For GaIn2Se3 (C2/m), the question is which biaxial strain in the (001) plane gives a density of 5.82 g/cm³, to within 0.01 g/cm³. It is answered with PBE+D3(BJ) calculations in VASP. Runs can be performed only at -4.5, -3, -1.5 and 0 %.

A first run at -1.5 % yields 5.92 g/cm³. As the value is too high and the direction is not yet known, the next run is at -3 %. It yields 5.88 g/cm³. By a linear estimate the target lies at about -5.2 %. The nearest setting is -4.5 %, and it returns 5.82 g/cm³. That is close enough to 5.82 g/cm³, and the search finishes here.